# Finding the share of In replaced by Ga that gives AlInP2 (P3m1) a set volume per atom

The volume per atom of AlInP2 (P3m1) depends on the share of In replaced by Ga. We look for the setting that gives 21.253 Å³, within 0.100 Å³. Each run uses PET-MAD-S 1.6 in UPET. We can run the calculation only at 0, 33.3, 66.7 and 100 %.

At 33.3 % the calculation gives 22.104 Å³.

This is above the target. We do not yet know the direction, so a second run at 100 % follows. It yields 20.431 Å³.

We draw a straight line through the last two results. It hits the target near 67 %. We run at 66.7 %, the closest setting, and get 21.231 Å³.

The result is within the tolerance, so no further run is needed.